The aim is to find the share of Ti replaced by Mo at which the volume per atom of Ti3Co2Si3 (Cmcm) reaches 12.993 Å³, within 0.020 Å³. This is determined by calculations with r2SCAN in the unnamed plane-wave code. The set of admissible settings is restricted to 0, 33.3, 66.7, 83.3 and 100 %.

The search begins at 33.3 %, where the result is 13.149 Å³.

The value exceeds the target, but one run alone does not indicate the direction of change. A second calculation at 66.7 % gives 12.982 Å³. As this lies within the tolerance, the search terminates here.